Crystals that contain vanadium: looking for a suitable bulk modulus

I looked for one of 10 crystals that contain vanadium with a bulk modulus of 169 GPa within 4 GPa, calculating the candidates one by one with PET-MAD-S 1.6 in UPET 0.3.1. The table below gives the formation energy for each candidate, taken from earlier calculations.

| candidate | structure | formation energy (eV/atom) |
|---|---|---|
| V2H | C222 | -0.1757 |
| Ta3VC4 | Pm-3m | -0.6815 |
| V4SiC3 | P6_3/mmc | -0.6137 |
| TaNb2V3N6 | P-6 | -1.2265 |
| VWN | P4/nmm | -0.4219 |
| Ta5VN6 | P-6 | -1.2595 |
| Ti3V2N5 | Immm | -1.6779 |
| Ta5VC6 | Pmmm | -0.7041 |
| NbVC2 | P4/mmm | -0.5747 |
| TaV2 | cubic Laves | -0.1210 |

I chose candidates with one trend in mind: in earlier results for crystals that contain vanadium, those with a higher formation energy tend to have a lower bulk modulus.

1. For Ti3V2N5, the first candidate, the bulk modulus came out as 277 GPa.
2. Too high, so I moved to a crystal with a higher formation energy, namely VWN (-0.4219 eV/atom), which gave 273 GPa.
3. Being above the target, this pointed towards a higher formation energy, so I took TaV2 next, with a formation energy of -0.1210 eV/atom, and got 171 GPa.

This crystal fits the target, so no further candidates needed checking.